We search 12 crystals that contain zinc for an effective electron mass of 0.27 mₑ, within 0.01 mₑ, calculating one candidate at a time with TASK in GPAW. Before these calculations, we relax the crystal structures with PBEsol.

From earlier calculations, each candidate has the following band gap:

| candidate | structure | band gap (eV) |
|---|---|---|
| MgZn2Te3 | P3m1 | 2.78 |
| HfZn2SnO6 | R3 | 4.36 |
| Mg3ZnTe4 | Cm | 3.10 |
| MgZn2Se3 | P3m1 | 3.18 |
| MgZnGa4O8 | F-43m | 4.61 |
| ZnHgS2 | P3m1 | 1.68 |
| ZnBe3Cd2Te3Se3 | P31m | 2.64 |
| Sr2ZnN2 | I4/mmm | 1.77 |
| ZnCdSn2O6 | R3 | 2.83 |
| KLiZnTe2 | I-4m2 | 3.03 |
| ZnHgSe2 | P3m1 | 1.01 |
| Zn4TeS3 | Cm | 2.34 |

Earlier results on crystals that contain zinc point to a trend: where the band gap is larger, the effective electron mass is mostly larger. This trend guides the choice.

The first candidate is Zn4TeS3. It gives 0.25 mₑ.

The result falls short, so we pick ZnBe3Cd2Te3Se3, whose band gap is larger at 2.64 eV. We obtain 0.21 mₑ.

Against the rule of thumb, ZnBe3Cd2Te3Se3 leaves us further from the target, which shows the limits of the band gap as a guide. We need a higher value, so we choose Mg3ZnTe4, with a larger band gap of 3.10 eV. Its result is 0.26 mₑ.

This crystal meets the requirement, and we end the search.